Finding the thickness of a film with (11-20) faces that gives TaN (WC type) a chosen work function

We want the work function of TaN (WC type) to equal 4.47 eV, within 0.01 eV. The setting we vary is the thickness of a film with (11-20) faces. Each run is a PBE calculation in CP2K 2026.2. Keep in mind that only a few settings are available. They are 4.4, 5.9, 7.4 and 8.9 Å.

Let us start with 5.9 Å. The result is 4.42 eV. This value is too low. One run does not tell us which way to go. So we make a second run at 4.4 Å, which gives 4.21 eV. That step took us away from the target. We turn around and try 8.9 Å. We get 4.50 eV. The results at 5.9 Å and 8.9 Å bracket the target. We choose 7.4 Å, a setting between the two. The result is 4.47 eV. The result is close enough to the target of 4.47 eV. We can stop the search now.

The table below lists every run described above, in the order in which it was made.

```
thickness (Å),work function (eV)
5.9,4.42
4.4,4.21
8.9,4.50
7.4,4.47
```